The target is a distance to the site's neighbours of 2.8201 Å for TiPt8 (I4/mmm), within 0.0010 Å. The setting to vary is the share of Pt replaced by Au. Each run uses r2SCAN in the unnamed plane-wave code. We can run the calculation at 0, 4.17, 6.25 and 12.5 %, and at no other setting.

At 0 %, the first run yields 2.7938 Å. An extreme setting was tried first. The value there is too low. Only one direction is left open. Setting 4.17 % is run next. It yields 2.8117 Å. The linear estimate from the last two runs is about 6.1 %. We run the nearest setting, 6.25 %. The result is 2.8201 Å. This is close enough. The search is complete after three runs.